At what biaxial strain in the (001) plane does the strain normal to the plane of Al3SbAs2 (I-4m2) come to 1.1 %, within 0.2 %? I answered this with r2SCAN calculations in the unnamed plane-wave code. The calculations were limited to the settings -2, -1, +1 and +2 %. Any answer therefore refers to one of these values rather than to a point in between.

The search began with a run at +2 %, giving -2.0 %.

It is known that a crystal that is stretched in a plane usually gets thinner across it. As the result up to this point was too low, this pointed towards -1 %, which gave 1.0 %. This is within the tolerance: -1 % gives 1.0 %, so two runs were enough to reach 1.1 %.